The aim is to find the biaxial strain in the (0001) plane for which Zr3Hf2N5 (R-3m) has a density of 9.90 g/cm³, with a tolerance of 0.03 g/cm³. Each run is a calculation with PET-MAD-S 1.6 in UPET 0.3.1. Results can be looked up for the settings -3, -1.5, 0, +1.5 and +3 %, but not for any intermediate setting.

The first run, at 0 %, gives 9.73 g/cm³. The value so far is too low. Since stretching a crystal usually lowers its density, the next run moves to -1.5 %, which gives 9.89 g/cm³. This meets the target within the tolerance. In total the search took two runs.